## Selecting from crystals of space group Pm that contain nitrogen by formation energy

Among 8 crystals of space group Pm that contain nitrogen, we seek one with a formation energy of -0.250 eV/atom ± 0.020 eV/atom, computing candidates in turn with vdW-DF-C09 using SIESTA 5.4.2. Earlier calculations give the volume per atom of each candidate:

```
candidate,volume per atom (Å³)
SiGe3Sn2N8,13.557
Si3Ge3N8,11.609
Si2Ge3SnN8,12.510
Ge3Sn3N8,14.575
Ge5SnN8,13.136
GaIn3SbN3,19.220
HfGe5N8,13.331
SiGe5N8,12.305
```

Guided by earlier results, in which crystals of space group Pm that contain nitrogen with a larger volume per atom mostly show a higher formation energy, the search proceeds accordingly. We start with Si3Ge3N8, whose formation energy comes out as -0.793 eV/atom. Since the value lies below the target, we turn to Ge3Sn3N8, whose volume per atom is larger at 14.575 Å³. It gives -0.011 eV/atom. Linear estimation suggests a volume per atom of about 13.669 Å³. Among those left, SiGe3Sn2N8 (13.557 Å³) is closest, with a result of -0.253 eV/atom. The search stops here: this is the crystal sought.